We set out to find which biaxial strain in its plane gives BiIO (single layer) a film height of 6.01 Å, within 0.01 Å, by calculating with LDA in VASP. Only certain settings are open to the calculations here, namely 0, +0.75, +1.5 and +2.25 %.

A first calculation at +1.5 % comes out at 5.95 Å.

The value falls short of the target. With only one point, the direction is not yet clear, so we try +0.75 % next, which yields 6.01 Å. Close enough to the target of 6.01 Å, that result ends the search.